Tuning the bulk modulus of GaN (zinc blende) by share of Ga replaced by Al

At which share of Ga replaced by Al does the bulk modulus of GaN (zinc blende) reach 188.1 GPa, within 0.7 GPa? This was determined by PBEsol calculations in VASP. Only the following settings can be computed: 0, 25, 50, 75 and 100 %.

The value obtained at 50 %, the starting point, is 195.3 GPa.

This is above the target. Since a single run does not show which direction to take, a second run is made at 0 %, giving 188.2 GPa.

This value meets the target within the tolerance, and the search is therefore complete.